## Screening films that contain arsenic by electron affinity

Among 8 films that contain arsenic, we look for one with an electron affinity of 4.203 eV, within 0.030 eV. The electron affinity is calculated for one candidate at a time with PBEsol+D3(BJ) in VASP 6.6.1. These calculations start from structures that had already been relaxed, using r2SCAN rather than the method applied here.

For each of the candidates, the band gap is known from previous calculations:

| candidate | crystal structure | film | band gap (eV) |
|---|---|---|---|
| CdSnAs2(110) | I-42d | 6.5 Å | 0.4 |
| CaBe2As2(11-20) | P-3m1 | 7.7 Å | 1.3 |
| Al4GaAs5(010) | Cm | 8.0 Å | 1.1 |
| AlGa4As5(010) | Cm | 8.1 Å | 1.0 |
| Ga2InSbAs2(100) | Imm2 | 6.3 Å | 0.2 |
| Al2GaAs3(11-20) | P3m1 | 4.0 Å | 1.8 |
| AlGa2Sb2As(100) | Imm2 | 4.3 Å | 0.8 |
| BeSnAs2(110) | I-42d | 4.0 Å | 0.8 |

Among films that contain arsenic, a larger band gap has mostly gone together with a smaller electron affinity in earlier results, and the search makes use of this.

1. For Al2GaAs3(11-20), tried first, the electron affinity is 3.742 eV.
2. The last result lies below the target, which calls for a smaller band gap. The candidate Al4GaAs5(010), at 1.1 eV, yields 4.217 eV.

This is close enough to the target of 4.203 eV, so this crystal is the one the search was looking for, found after two runs.